Using PBE+D3(BJ) in VASP, we determined the biaxial strain in the (0001) plane required for the density of ZrS2 (CdI2 type) to equal 4.148 g/cm³ within 0.020 g/cm³. Runs are available at -4.5, -3, -1.5 and 0 % and at no other settings.

The first calculation, at -4.5 %, gave 4.265 g/cm³.

The current result was too high, and given that stretching a crystal usually lowers its density, the appropriate next setting was -1.5 %. This run returned 4.045 g/cm³.

A straight line through the last two points reaches the target at about -2.9 %. The nearest available setting is -3 %, which gave 4.151 g/cm³.

The result is within the tolerance, and no further runs were needed. In total the search took three runs.